We look for the biaxial strain in the (001) plane at which Ta3Au (Pm-3n) has a mean nearest-neighbour distance of 2.6439 Å, within 0.0010 Å, and run LDA calculations in SIESTA 5.4.2 to find it. The workflow accepts only -0.75, 0, +0.75 and +1.5 % as settings, so the answer has to come from this list.

Starting at +0.75 %, we obtain 2.6464 Å. So far the result is too high. We know that stretching a crystal usually moves its atoms apart, so the next run uses 0 % and gives 2.6437 Å. That is within the tolerance, so no further runs are needed. To hit 2.6439 Å exactly, interpolation between the runs points to about +0.056 %.